The thickness of a film with (11-20) faces needed for a set minimum direct gap of Hg2TeSe (P3m1)

Which thickness of a film with (11-20) faces brings the minimum direct gap of Hg2TeSe (P3m1) to 1.455 eV within 0.060 eV? HSE06 runs in the unnamed code decide it. The input structures are PBEsol relaxed structures. Only 4.5, 6.7, 8.9 and 11.2 Å are available as settings.

Start at 11.2 Å, giving 1.125 eV. With the first run at an end of the range and its value too low, only one direction is left. Running 8.9 Å gives 1.433 eV. The target of 1.455 eV is met within tolerance, so the search stops here.